Which of 11 crystals that contain mercury has a band gap of 2.00 eV, within 0.07 eV? We calculate the band gap candidate by candidate with r2SCAN in the unnamed code. Earlier calculations give the mean nearest-neighbour distance for every candidate, as the following table shows.

| candidate | structure | mean nearest-neighbour distance (Å) |
|---|---|---|
| AlAgHg2S4 | I-42m | 2.38 |
| Mg2CdHg3O6 | C2/m | 2.03 |
| HgSO4 | Pmn2_1 | 1.61 |
| HgPbSeS | Pmm2 | 2.68 |
| ZnHgSeS | R3m | 2.42 |
| Au2HgSiTe4 | I-42m | 2.64 |
| Hg2TeSe | P-4m2 | 2.74 |
| Mg3Hg3SeS5 | P3m1 | 2.50 |
| Cu2HgSiTeSeS2 | Cm | 2.32 |
| ZnCdHgO3 | C2/m | 2.08 |
| Cd3HgS4 | P3m1 | 2.55 |

Among crystals that contain mercury, a larger mean nearest-neighbour distance has mostly gone together with a smaller band gap in earlier results, and the search makes use of this.

We begin with Mg2CdHg3O6 and find 1.83 eV. This is too low, so we take a crystal with a smaller mean nearest-neighbour distance next: HgSO4, whose mean nearest-neighbour distance is 1.61 Å. It gives 1.99 eV. With its value inside the tolerance around the target of 2.00 eV, this crystal completes the search after two runs.